Selecting one of the crystals of three elements by its effective hole mass

Calculations with PBE in Quantum ESPRESSO search 10 crystals of three elements for an effective hole mass of 0.64 mₑ, within 0.02 mₑ. One candidate is calculated at a time. All structures were first relaxed with PBEsol. The values were then calculated on these structures. Earlier calculations give the band gap of each candidate. The table below lists them.

| candidate | structure | band gap (eV) |
|---|---|---|
| TiGeC2 | P3m1 | 1.38 |
| PbTiO3 | P4mm | 1.74 |
| MgZn4Se5 | R3m | 1.45 |
| CaZn2As2 | P-3m1 | 0.50 |
| Si4GeSn | Imm2 | 0.30 |
| Zn3CdO4 | P-43m | 0.40 |
| CaMg2As2 | P-3m1 | 1.21 |
| TiSnC2 | P-4m2 | 0.71 |
| Sc2AlN3 | C2/m | 0.40 |
| GaAl3N4 | P-43m | 3.43 |

In crystals of three elements, the band gap and the effective hole mass mostly rise together, as earlier results show. Those with a larger band gap thus tend to have a larger effective hole mass. This guided the search.

The search starts with CaMg2As2. The result is 0.24 mₑ. This falls short of the target. PbTiO3 is chosen next, since its band gap of 1.74 eV is larger. The result is 0.48 mₑ. This lies below the target. A larger band gap is needed. GaAl3N4 has 3.43 eV and gives 0.63 mₑ. This crystal is therefore the one sought.